The density of states near the Fermi level of TaMo2 (Fmmm) should come to 1.06 states/eV per atom (tolerance 0.02 states/eV per atom). The thickness of a film with (100) faces is varied, and each setting is calculated with r2SCAN+SOC in the unnamed plane-wave code. Before these calculations, all structures had been relaxed using PBEsol. Calculations are limited to 4.8, 6.3, 7.9 and 9.5 Å.

Beginning with 6.3 Å, the value comes out at 1.18 states/eV per atom. Since the value is too high and the trend is unknown, a test run follows at 9.5 Å: 0.94 states/eV per atom.

Since the target falls between 6.3 Å and 9.5 Å, the next run is at 7.9 Å, between them: 1.06 states/eV per atom. This meets the target of 1.06 states/eV per atom. Search ends.